At which strain along [001] under uniaxial stress the mean nearest-neighbour distance of BaGe (Cmcm) comes to 3.04 Å, within 0.01 Å, is settled here by calculations with PBEsol in GPAW. Only the settings -2, -1, 0, +1 and +2 % were available for the runs.

The first run, at 0 %, gives 3.01 Å.

It is known that stretching a crystal usually moves its atoms apart. With the present value too low, the next run therefore uses +2 %, which yields 3.04 Å. With this value inside the tolerance, the search is complete after two runs.